This page tracks a search for the shear strain between [1-100] and [11-20] that brings the minimum direct gap of BeCd3SeS3 (R3m) to 1.893 eV within 0.007 eV, with each run done in VASP 6.6.1 at the r2SCAN level. The calculations can only be carried out at 0, +1.5, +3 and +4.5 %, so the answer has to come from among these settings.

A first run at 0 % comes out at 1.972 eV. The first run used the setting at the very end of the range, and its result came out too high. That leaves only the settings on one side of it, so the next run used +1.5 %, which gave 1.944 eV. A straight line through the last two runs reaches the target at about +4.2 %. The nearest available setting is +4.5 %, and it gives 1.877 eV. Because the runs at +1.5 % and +4.5 % lie on either side of the target, we run at +3 % next and obtain 1.912 eV. Between the neighbouring settings +3 % and +4.5 % the result passes the target of 1.893 eV, yet neither of them lands within the tolerance. The closest we can get is +4.5 %, which gives 1.877 eV. A linear estimate between the two places the target at about +3.8 %.